Search among sheets that contain tungsten for a target ionisation energy

The search covers 8 sheets that contain tungsten. Ionisation energy is calculated successively with r2SCAN in the unnamed code until a value within 0.1 eV of 5.1 eV is found. Values of the mean nearest-neighbour distance, known from earlier calculations, are:

```
candidate   mean nearest-neighbour distance (Å)
Ti2W2MoS10                                 2.40
WS2                                        2.41
WMoSe4                                     2.54
WTe2                                       2.73
WMoS4                                      2.40
WO2                                        2.04
WSe2                                       2.53
W3Te2Se4                                   2.58
```

The choice of the next candidate follows a trend seen in earlier results for sheets that contain tungsten: a larger mean nearest-neighbour distance mostly comes with a lower ionisation energy.

WO2 is calculated first. Result: 6.6 eV. This is too high, so a crystal with a larger mean nearest-neighbour distance is next: WMoSe4, with 2.54 Å. It gives 5.4 eV. Linear estimate from the last two results: mean nearest-neighbour distance ≈ 2.67 Å. Nearest remaining candidate: WTe2 (2.73 Å), result 4.9 eV. Fitting a straight line to the last two points gives a mean nearest-neighbour distance of about 2.65 Å. W3Te2Se4, at 2.58 Å, is the nearest match left. It yields 5.1 eV. This crystal is the one that was looked for.